**Finding the strain along [0001] under uniaxial stress that gives BaTiO3 (R3m) the wanted mean nearest-neighbour distance**

Using PBEsol in Quantum ESPRESSO, we look for the strain along [0001] under uniaxial stress at which BaTiO3 (R3m) reaches a mean nearest-neighbour distance of 2.069 Å, allowing 0.001 Å either way. Only a fixed set of settings is available for runs, namely -4.5, -3, -1.5 and 0 %.

At -1.5 %, the first calculation gives 2.063 Å.

That falls short of the target. To see which way to go we need a second run, at -4.5 %, and it gives 2.069 Å. This is close enough to the target of 2.069 Å, which ends the search after two runs.